At what strain along [010] under uniaxial stress does the transverse strain of PtSnSe2S2 (Pm) come to -0.82 %, within 0.10 %? To find out, calculations were run with PBE+D3(BJ) in VASP. Calculations are available only at the settings -2.4, -1.2, +1.2 and +2.4 %.

The initial run is made at -2.4 % and gives 1.02 %. At this stage the value was too high. It is known that a crystal that is stretched in one direction usually shrinks across it. The search therefore turned to +1.2 %, and the result was -0.62 %. Since the previous step was in the right direction but too short, the search goes further, to +2.4 %, where the result is -1.16 %. No setting satisfies the tolerance in this case. The results for +1.2 % and +2.4 %, which are neighbours among the available settings, bracket the target of -0.82 % without either coming close enough. The best of them is +1.2 %, with -0.62 %. On a straight line between the two results, the target corresponds to about +1.6 %.